A crystal with a chosen elastic constant C11 among crystals that contain molybdenum

Target: an elastic constant C11 of 439.6 GPa, within 10.0 GPa. The candidates are 10 crystals that contain molybdenum. Their elastic constant C11 is calculated one by one with PET-OMat-S in UPET 0.3.1. The table below shows the formation energy for each candidate. These values come from earlier calculations.

| candidate | formation energy (eV/atom) |
|---|---|
| AlRu2Mo3 (P4/mmm) | −0.0265 |
| HfMo2CN2 (P3m1) | −0.5561 |
| Ti2AlMo (Heusler) | −0.3186 |
| NbMoSi2 (R-3m) | 0.0031 |
| TiMoN2 (R-3m) | −0.9810 |
| NiMoGe4 (R-3m) | 0.0674 |
| NbMoGe4 (P4/mmm) | −0.1977 |
| Hf2NbMoN4 (P3m1) | −1.0275 |
| NbMoSi (P-62m) | −0.5348 |
| In7Mo (Im-3m) | 0.3105 |

Among crystals that contain molybdenum, a higher formation energy mostly goes with a lower elastic constant C11. Earlier results show this. The choice of candidate follows from it. First candidate: AlRu2Mo3. The calculation gives 397.9 GPa. The result is too low. Next comes NbMoGe4, with a lower formation energy of −0.1977 eV/atom. Its value is 234.0 GPa. With NbMoGe4, the result drifted away from the target. So the formation energy is only a rough guide. The search goes on. Since that is too low, we choose TiMoN2, with a lower formation energy of −0.9810 eV/atom, and obtain 434.9 GPa. That is the crystal looked for. No further candidates are needed.